The density of NiH2O2 (P-3m1) as a function of pressure

This section determines the pressure at which the density of NiH2O2 (P-3m1) reaches 4.115 g/cm³, within 0.006 g/cm³. The answer is obtained from rev-vdW-DF2 calculations in VASP 6.6.1. The available runs are restricted to the settings 0, 0.5, 1 and 2 GPa.

The initial run is made at 0 GPa and gives 4.049 g/cm³. The last value was too low. Because pressure raises the density, the search continued at 0.5 GPa, where the value is 4.084 g/cm³. A straight line through the last two runs reaches the target at about 0.94 GPa. The nearest available setting is 1 GPa, which gives 4.116 g/cm³. The value is within the tolerance of the target, so the search stops here, after three runs in total.